Which of these 13 crystals that contain aluminium has a formation energy of −0.639 eV/atom, within 0.100 eV/atom? The formation energy is calculated with r2SCAN in VASP, one candidate at a time. The mean nearest-neighbour distance of every candidate is already known from earlier calculations:

| candidate | structure | mean nearest-neighbour distance (Å) |
|---|---|---|
| Al2Mo | antifluorite | 2.636 |
| Al5In3P8 | P3m1 | 2.407 |
| Al3CoNiCu | Cmcm | 2.434 |
| Al3Sb2As4P | Imm2 | 2.507 |
| Zr4Al3C6 | P6_3/mmc | 2.169 |
| CaScAl4 | Pmma | 2.842 |
| LaLu5Al2O12 | Cm | 1.977 |
| Al8AsP7 | Cm | 2.373 |
| Zr3Hf3AlSn | R3 | 2.832 |
| LaYAl2O6 | I-42m | 1.998 |
| Sr2TaAlO6 | Fm-3m | 2.088 |
| AlIn2Sb2P | P3m1 | 2.597 |
| ScAl2BiO6 | P-3m1 | 1.936 |

The choice is guided by earlier results for crystals that contain aluminium, where the formation energy is mostly higher when the mean nearest-neighbour distance is larger.

Starting with LaYAl2O6, we get −3.662 eV/atom. Too low. We move to a larger mean nearest-neighbour distance and try Al2Mo (2.636 Å), which gives 0.436 eV/atom. A straight line through the last two results puts the target at a mean nearest-neighbour distance of about 2.469 Å. Of the crystals left, Al3CoNiCu comes nearest (2.434 Å) and gives −0.308 eV/atom. From the last two results, a straight line suggests a mean nearest-neighbour distance of roughly 2.344 Å. We try Al8AsP7 (2.373 Å), the nearest remaining, and get −0.731 eV/atom. This is the crystal the search was after, found after four runs.